Finding the biaxial strain in its plane at which Bi2Te2Se (single layer) attains a chosen mean nearest-neighbour distance

At what biaxial strain in its plane does Bi2Te2Se (single layer) reach a mean nearest-neighbour distance of 3.0325 Å, within 0.0009 Å? I addressed this with a series of LDA calculations in VASP. Calculations can be carried out only at the following settings: -0.75, 0, +0.75 and +1.5 %.

I started the search at +0.75 %, which gave 3.0258 Å. The value obtained so far was too low. Since stretching a crystal usually moves its atoms apart, I chose +1.5 % as the next setting, which gave 3.0321 Å. This lies within the tolerance around the target of 3.0325 Å, so I ended the search after two runs.